Among 13 crystals that contain platinum, one with a Fermi velocity of 8.0 ×10⁵ m/s within 0.3 ×10⁵ m/s is sought. Candidates are calculated one after another using LDA in SIESTA 5.4.2. Earlier calculations give the volume per atom of each candidate, as listed in the following table.

```
candidate,structure,volume per atom (Å³)
ZnPt,NiAs type,15.806
AuPt3,Cu3Au type,15.126
PtPb2,P-3m1,24.965
Cd2Pt,antifluorite,20.457
PtMo,Pmma,14.645
FeNiPt2,P2/m,12.946
CuPt,CsCl type,12.834
PtSn,CsCl type,18.055
ZrPt3,Cu3Au type,15.679
PtW2,fluorite,17.873
AlCuPt,half-Heusler,15.038
NiPtSe2,R3m,17.331
TiPt,R-3m,14.962
```

In earlier work on crystals that contain platinum, crystals with a larger volume per atom were mostly found to have a higher Fermi velocity. The search uses this tendency to select candidates. The initial calculation, for Cd2Pt, yields 10.9 ×10⁵ m/s. This is too high, so a crystal with a smaller volume per atom is taken next: NiPtSe2, whose volume per atom is 17.331 Å³. It gives 5.6 ×10⁵ m/s. Joining the two latest results by a straight line gives a volume per atom of roughly 18.747 Å³ for the target. Among those left, PtSn (18.055 Å³) is nearest, and its result is 7.5 ×10⁵ m/s. The search ended without a match. The results so far and the rule that guided the search place the wanted crystal at a volume per atom between 18.055 Å³ and 20.457 Å³, but none of the untried candidates lies in that range. The closest result was that of PtSn, at 7.5 ×10⁵ m/s.